In this exercise, the share of Bi replaced by Sb is varied until the lattice parameter a of GaBi (P4/nmm) equals 4.637 Å within 0.009 Å. The values are calculated with PBE using VASP 6.6.1. Only the settings 0, 25, 50 and 100 % may be used for runs. Intermediate values are not accessible.

We begin at 50 %, which yields 4.611 Å.

This value is too low. One run alone cannot show which way to go, so we next calculate at 25 %, with the result 4.655 Å. The search ends without a suitable setting. The results for 25 % and 50 %, which are adjacent settings, lie on either side of 4.637 Å, yet neither is within the tolerance. Of the two, 25 % comes closest, giving 4.655 Å. Interpolating linearly between them, one would reach the target at about 35 %.